## Choosing the strain along [010] under uniaxial stress that gives MgHf2O5 (Cmcm) a wanted volume per atom

Here the task is to find which strain along [010] under uniaxial stress gives MgHf2O5 (Cmcm) a volume per atom of 13.42 Å³, within 0.01 Å³, and SevenNet-0 calculations in SevenNet do the work. Now, runs can be done at -2.4, -1.6, -0.8 and 0 %, but not at any other setting.

First we try -2.4 %. That gives 13.37 Å³.

The value so far is too low, and since stretching a crystal usually gives it more volume, the next setting to try is -1.6 %, which gives 13.42 Å³.

This lands close enough to 13.42 Å³, so we are done after two runs.